The question addressed is which biaxial strain in the (0001) plane brings the band gap of ScAl3C3 (P6_3/mmc) to 0.64 eV, within 0.01 eV. Answers are obtained from HSEsol calculations carried out in VASP 6.6.1. Prior to these calculations, all structures were relaxed with r2SCAN. Calculations are available only at the following settings: 0, +0.75, +1.5 and +2.25 %.

The search begins at 0 %, where the result is 0.69 eV.

The first run lay at the limit of the available settings, and its value is too high. Of the settings left, +0.75 % is taken next. The result is 0.64 eV. This agrees with the target of 0.64 eV within the tolerance, and the search ends after two runs.